## How the biaxial strain in the (001) plane controls the mean nearest-neighbour distance of Ba2SrPbO (P4/mmm)

In this exercise we ask at which biaxial strain in the (001) plane the mean nearest-neighbour distance of Ba2SrPbO (P4/mmm) reaches 2.923 Å, within 0.001 Å. We answer the question with PBE calculations in Quantum ESPRESSO 7.5. The calculations in this exercise can only be run at the following settings: 0, +1.2, +2.4 and +3.6 %.

Our first run is at 0 %, and it comes out at 2.921 Å. Since the value is too low and stretching a crystal usually moves its atoms apart, there is no need to test settings on the other side. The next run, at +2.4 %, produces 2.928 Å.

The linear estimate based on the last two runs is about +0.7 %. Since +1.2 % is the nearest setting we have, we run there and find 2.923 Å. That meets the target of 2.923 Å: at +1.2 % the value is 2.923 Å, and the search ends after three runs.